This search asks which of 10 crystals of three elements reaches a minimum optical phonon frequency of 285 cm⁻¹, with a tolerance of 4 cm⁻¹. The calculations use CHGNet 0.3.0+D3(BJ) in the chgnet package and treat the candidates one by one. Earlier calculations have already provided the volume per atom for every candidate, as shown in the table below.

<table>
<tr><th>candidate</th><th>volume per atom (Å³)</th></tr>
<tr><td>PaBr3O (C2/m)</td><td>29.2</td></tr>
<tr><td>HfSnO4 (Cmmm)</td><td>12.5</td></tr>
<tr><td>Mg2SeS (P3m1)</td><td>24.0</td></tr>
<tr><td>ScAuSn (half-Heusler)</td><td>22.0</td></tr>
<tr><td>HfTiS4 (P2/m)</td><td>19.9</td></tr>
<tr><td>GaCuSe2 (I-42d)</td><td>21.6</td></tr>
<tr><td>YNiBi (half-Heusler)</td><td>22.1</td></tr>
<tr><td>CdSnO2 (P4mm)</td><td>15.8</td></tr>
<tr><td>LiAlO2 (R-3m)</td><td>8.0</td></tr>
<tr><td>SrMg2N2 (P-3m1)</td><td>14.1</td></tr>
</table>

For crystals of three elements, earlier results suggest that a larger volume per atom usually goes together with a lower minimum optical phonon frequency. This gives us a useful hint about which candidate to try next.

Our first choice is ScAuSn. Its minimum optical phonon frequency turns out to be 105 cm⁻¹.

Since the result is too low, the next candidate should have a smaller volume per atom. LiAlO2, at 8.0 Å³, gives 283 cm⁻¹.

With this result we have found the crystal we were after, and no further calculations are needed. In total, the search for 285 cm⁻¹ took two runs.